### Identifying a crystal of specified work function among films with (100) faces that contain nickel

Which of 9 films with (100) faces that contain nickel has a work function of 4.262 eV, to within 0.080 eV? To answer this, candidates are calculated one after another with PBEsol in the unnamed plane-wave code. Earlier calculations provide the mean nearest-neighbour distance for every candidate, as given in the following table.

| candidate | crystal structure | film | mean nearest-neighbour distance (Å) |
|---|---|---|---|
| Y2Ni2Ge(100) | Immm | 8.2 Å | 2.55 |
| NiAg2Sn(100) | Pmn2_1 | 4.6 Å | 2.64 |
| NbAl2Ni(100) | I-4m2 | 3.8 Å | 2.51 |
| NiIr2Si6(100) | I4/mmm | 7.9 Å | 2.36 |
| La2Ni2Sn(100) | P4/mbm | 11.2 Å | 2.67 |
| ThNi(100) | Pnma | 13.9 Å | 2.70 |
| Ni4Mo(100) | I4/m | 8.5 Å | 2.43 |
| Ni3Pd5Ir2Ge10(100) | – | 9 Å, Ir at the surface | 2.42 |
| Fe2Co4Ni(100) | C2/m | 14.9 Å | 2.42 |

Since earlier results for films with (100) faces that contain nickel show a smaller work function mostly where the mean nearest-neighbour distance is larger, the candidates are chosen with this in view.

1. The first candidate is NiIr2Si6(100), with a calculated work function of 4.937 eV.
2. Since the result is too high, the search moves to a larger mean nearest-neighbour distance. The candidate Ni4Mo(100), whose mean nearest-neighbour distance is 2.43 Å, gives 4.896 eV.
3. This is too high, so a crystal with a larger mean nearest-neighbour distance is taken next. The choice is Y2Ni2Ge(100), with a mean nearest-neighbour distance of 2.55 Å, and it gives 3.564 eV.
4. A linear estimate from the last two results places the target near a mean nearest-neighbour distance of 2.49 Å. The nearest remaining candidate is NbAl2Ni(100), with 2.51 Å, which yields 3.986 eV.

The screening stops here without a result. Taken together, the computed values and the selection rule indicate a mean nearest-neighbour distance between 2.43 Å and 2.51 Å for the wanted crystal, and none of the candidates still untried lies in that range. The value closest to the target of 4.262 eV was 3.986 eV, obtained for NbAl2Ni(100).